# Finding the biaxial strain in the (0001) plane that gives NaInO2 (R-3m) a chosen minimum direct gap

Using GLLB-SC in GPAW, we look for the biaxial strain in the (0001) plane that brings the minimum direct gap of NaInO2 (R-3m) to 4.119 eV, within 0.008 eV. The geometries used here come from an earlier relaxation with PBE. The set of possible runs is fixed: 0, +0.8, +1.6 and +2.4 %.

We start at +0.8 %, which gives 4.235 eV. This is above the target. With only one point, the direction is not yet clear, so we try +1.6 % next, which gives 4.187 eV. Drawing a straight line through the last two results puts the target at roughly +2.73 %. We therefore run at +2.4 %, the closest setting available, and get 4.114 eV. The result lies within the tolerance, which ends the search after three runs.